At which thickness of a film with (111) faces does the density of states near the Fermi level of Ta (bcc) reach 1.181 states/eV per atom, within 0.010 states/eV per atom? Calculations with PBEsol in Quantum ESPRESSO answer this. Runs are possible at 4.7, 5.7, 6.6 and 7.6 Å and at no other setting.

A first run is made at 4.7 Å, and it gives 0.972 states/eV per atom.

Next comes 6.6 Å, which gives 1.149 states/eV per atom. It is chosen because the first run, made at the extreme setting, gave a value that was too low, so only settings on the opposite side are left to try.

Since the last step helped but fell short, the next run goes further, to 7.6 Å, and gives 1.187 states/eV per atom.

This is within the tolerance of the target, so the search ends here.